On the biaxial strain in the (111) plane at which AlAs (zinc blende) attains a set minimum direct gap

The biaxial strain in the (111) plane is to be found at which AlAs (zinc blende) has a minimum direct gap of 2.913 eV, within 0.020 eV. Calculations are done with GLLB-SC in GPAW 26.7.0. The geometries used here come from an earlier relaxation with PBE. Only the settings -1, 0, +1 and +2 % can be used for runs.

The search begins at -1 %, which gives 3.155 eV. An extreme setting was used first and produced a result above the target. Only one side of the range is left to search. 0 % gave 3.136 eV.

The last change moved toward the target without reaching it. At +1 %, further along, 2.917 eV is obtained. This is close enough to the target. The search was completed in three runs.